Finding a crystal with a wanted formation energy among crystals that contain molybdenum

This search goes through 12 crystals that contain molybdenum looking for a formation energy of -0.933 eV/atom within 0.050 eV/atom. The formation energy of each candidate comes from a separate PBEsol calculation in the unnamed plane-wave code. For reference, the candidates and their mean nearest-neighbour distances from earlier calculations are:

| candidate | structure | mean nearest-neighbour distance (Å) |
|---|---|---|
| Nb2AlCo7Mo3 | R3m | 2.4431 |
| ZrTa2MoSi2 | Fmm2 | 2.5997 |
| MoSn2 | I4/mmm | 2.8790 |
| TiMo2SnTe8 | C2/m | 2.7373 |
| Hf2TiMoN2 | Amm2 | 2.0900 |
| CrMo3N4 | P-6m2 | 2.0961 |
| HfTi2MoO8 | Cmmm | 1.9781 |
| AgMo | CsCl type | 2.7506 |
| Zr2Mo3N5 | P-6m2 | 2.1849 |
| WMo2N3 | C2/m | 2.1546 |
| HfMo2N3 | Cm | 2.1664 |
| TaNbMoC2 | R3m | 2.1453 |

Among crystals that contain molybdenum, a larger mean nearest-neighbour distance has mostly gone with a higher formation energy in earlier results, and the search uses this to choose candidates.

1. We start with HfTi2MoO8, which gives -2.860 eV/atom.
2. We need to go up, so we try ZrTa2MoSi2, whose mean nearest-neighbour distance of 2.5997 Å is larger. The calculation gives -0.574 eV/atom.
3. A linear estimate from the last two results points to a mean nearest-neighbour distance of roughly 2.5021 Å. We take Nb2AlCo7Mo3, at 2.4431 Å the nearest one left, and obtain -0.147 eV/atom.
4. The result for Nb2AlCo7Mo3 moved away from the target, against the rule of thumb, so mean nearest-neighbour distance is clearly not the only thing that matters. We need to come down, so we try HfMo2N3, whose mean nearest-neighbour distance of 2.1664 Å is smaller. The calculation gives -0.921 eV/atom.

That matches -0.933 eV/atom within the tolerance, so this crystal is the one, found after four runs.